The aim was to find the strain along [001] under uniaxial stress that brings the volume per atom of NaH2N (Fddd) to 11.449 Å³, within a tolerance of 0.020 Å³, on the basis of PBEsol calculations carried out in VASP 6.6.1. Runs can be carried out only at 0, +1.5, +3 and +4.5 %, with no intermediate settings.

A first calculation at +1.5 % gives a value of 11.211 Å³. So far the value is too low. It is known that stretching a crystal usually gives it more volume, and the search therefore continues with +3 %, for which we obtain 11.330 Å³. The linear estimate based on the last two runs is about +4.5 %, and the closest setting that can be used, +4.5 %, gives 11.460 Å³. With this result inside the tolerance, the search stops, having taken three runs in total.